Here the task is to find the pressure that brings the volume per atom of Ta5NbN6 (Cm) to 11.28 Å³, with a tolerance of 0.04 Å³. The runs are done with PET-MAD-S 1.6 in UPET. My calculations are limited to the following settings: 0, 5, 10 and 20 GPa.

To start, I take 0 GPa and get 11.48 Å³. The value so far is too high. Since pressure lowers the volume per atom, I move to 5 GPa, which gives 11.27 Å³. The result lies within the tolerance of the target, so I am done after two runs.